This study seeks the biaxial strain in the (001) plane that brings the mean nearest-neighbour distance of Al2GaIn3Sb6 (P-4m2) to 2.724 Å, within 0.001 Å, by means of MACE-MPA-0 calculations with MACE. The available runs are restricted to settings of -2, -1, 0, +1 and +2 %.

We begin at 0 %, which gives 2.739 Å. The value obtained so far is too high. Since stretching a crystal usually moves its atoms apart, the next run used −1 %, which gave 2.731 Å. The straight line through the preceding two runs meets the target at roughly −1.9 %. At the nearest available setting, −2 %, the result is 2.724 Å. With this result inside the tolerance, the search is complete after three runs in total.